**Screening crystals that contain copper for a target volume per atom**

The aim is to identify, among 8 crystals that contain copper, a crystal whose volume per atom is 21.7 Å³ within 0.3 Å³. Candidates are calculated sequentially with PBEsol, using VASP 6.6.1. For each candidate, the mean atomic mass is known in advance. The values are as follows.

<table>
<tr><th>candidate</th><th>structure</th><th>mean atomic mass (u)</th></tr>
<tr><td>V7Cu</td><td>I4/mmm</td><td>53</td></tr>
<tr><td>Zn2Cu3Pd</td><td>P-3m1</td><td>71</td></tr>
<tr><td>AlCu2Sn3</td><td>Fmm2</td><td>85</td></tr>
<tr><td>LiCu2H6</td><td>P321</td><td>16</td></tr>
<tr><td>In2CuSn</td><td>Pm</td><td>103</td></tr>
<tr><td>GaCu6Si</td><td>Pmm2</td><td>60</td></tr>
<tr><td>TaCu6W</td><td>P4/mmm</td><td>93</td></tr>
<tr><td>Cu3Ir</td><td>I4/mmm</td><td>96</td></tr>
</table>

Within crystals that contain copper, earlier results associate a higher mean atomic mass mostly with a larger volume per atom, which guides the choice.

1. The first candidate is TaCu6W, with a calculated volume per atom of 13.1 Å³.
2. As the result lies below the target, In2CuSn is chosen next for its higher mean atomic mass of 103 u. It yields 21.6 Å³.

This lies within the tolerance, which identifies this crystal as the one sought.